I looked for a crystal among 12 crystals of space group R3m with a minimum direct gap of 2.643 eV, within 0.090 eV, calculating the minimum direct gap for one candidate at a time with optB88-vdW in CP2K 2026.2. The structures used here are those obtained from an earlier relaxation with r2SCAN.

I used the already known mean atomic masses of the candidates, collected in the following table.

| candidate | mean atomic mass (u) |
|---|---|
| AlGa4As5 | 68 |
| TiSi4C5 | 22 |
| AlGa4P5 | 46 |
| ZnS | 49 |
| ZnCd4Te5 | 115 |
| ZnTe | 96 |
| Si4SnC5 | 29 |
| K2HN | 23 |
| ZrSi4C5 | 26 |
| Li2HN | 7 |
| NaCNO | 16 |
| Al3In2P5 | 47 |

In earlier results for crystals of space group R3m, the ones whose mean atomic mass is higher mostly have a minimum direct gap that is smaller. This trend, which I apply only within crystals of space group R3m, guided the choice.

1. The minimum direct gap of NaCNO, the first candidate, is 4.616 eV.
2. Since the result exceeds the target, the next candidate has a higher mean atomic mass. I took AlGa4As5 (68 u) and obtained 0.543 eV.
3. A linear estimate from the last two points gives a mean atomic mass of about 41 u, so I chose AlGa4P5, whose mean atomic mass of 46 u is the nearest among the remaining candidates. This gives 1.715 eV.
4. The last two results, joined by a straight line, point to a mean atomic mass of about 29 u. Among those left, Si4SnC5 is closest, at 29 u. It yields 2.699 eV.

This crystal is therefore the one I was looking for.